The strain normal to the plane of VCuSeS (Pmm2) and the biaxial strain in the (001) plane that delivers it

Our target is a strain normal to the plane of 0.77 % for VCuSeS (Pmm2), within 0.20 %, and the setting to vary is the biaxial strain in the (001) plane. Each run is a PET-OMat-S calculation in UPET. The choice is limited, as the calculations can be carried out only at -1, -0.5, +0.5 and +1 %.

We begin at -1 %, which yields 1.57 %.

At this point the value is too high. It is well established that a crystal that is stretched in a plane usually gets thinner across it, so -0.5 % is the sensible next step. It gives 0.79 %. The result is within the tolerance, so the search finishes after two runs.